Which of 12 films that contain magnesium has an ionisation energy of 6.545 eV, to within 0.070 eV? To answer this, the ionisation energy is calculated for one candidate at a time, with LDA in GPAW 26.7.0. Before these calculations, the structures were relaxed with PBEsol.

The following table shows the band gap of the candidates, as found in earlier calculations.

\begin{tabular}{lrrr}
\hline
candidate & crystal structure & film & band gap (eV) \\
\hline
MgZn3Se2S2(11-20) & P3m1 & 9.8 Å & 2.1 \\
Mg2Zn3SnO6(10-10) & – & 10 Å, Sn at the surface & 1.2 \\
MgZn2CdTe4(010) & Cm & 8.8 Å & 1.8 \\
Na2Mg2SbAs(110) & Pmma & 6.7 Å & 0.5 \\
MgTaNbO6(101) & P-42\_1m & 8.4 Å & 2.8 \\
MgGeN2(11-20) & P3m1 & 9.6 Å & 0.8 \\
MgSe(11-20) & wurtzite & 8.4 Å & 2.7 \\
Mg2AsCl(11-20) & R3m & 10.9 Å & 0.7 \\
MgCdTe2(110) & I-42d & 9.1 Å & 1.9 \\
MgCu2O3(100) & Pmmn & 4.0 Å & 0.2 \\
MgSnO2(010) & P2\_1/m & 7.0 Å & 1.7 \\
MgZnCdTe3(10-10) & P6\_3mc & 7.7 Å & 1.6 \\
\hline
\end{tabular}

Earlier results for films that contain magnesium show that those with a larger band gap mostly have a higher ionisation energy. This guides the choice of the next candidate.

Starting with MgCu2O3(100), we obtain an ionisation energy of 5.583 eV.

That is too low, so the next candidate is a crystal with a larger band gap: Mg2Zn3SnO6(10-10), whose band gap is 1.2 eV. It gives 5.588 eV.

The result is below the target. We therefore move to a larger band gap and take MgZn3Se2S2(11-20) (2.1 eV), which gives 6.041 eV.

As the result lies below the target, the next choice is MgSe(11-20), with a larger band gap of 2.7 eV. It gives 6.528 eV.

This crystal is therefore the one we were looking for, and no further candidates need checking.